# How to tune the in-plane stress of NbInPb2O6 (Amm2) through the biaxial strain in the (100) plane

At which biaxial strain in the (100) plane does the in-plane stress of NbInPb2O6 (Amm2) reach 1.5 GPa? We allow a tolerance of 0.2 GPa and find the answer with PBE calculations in VASP. To answer this, we work with a short list of settings: -2, -1, +1 and +2 %. No other settings can be used for the runs.

To start, we run the calculation at -2 %. It gives -2.4 GPa.

The value so far is too low. We know that more stretching needs more tensile stress, so the next setting should lie on the side this points to. We try -1 %, which gives -1.1 GPa.

The last two runs define a straight line, and that line reaches the target near +1.0 %. The closest setting on offer is +1 %. It gives 0.9 GPa.

A straight line through the last two runs reaches the target at about +1.6 %. The nearest setting available is +2 %, and it gives 1.6 GPa.

We have reached 1.5 GPa within the tolerance, and the search ends here.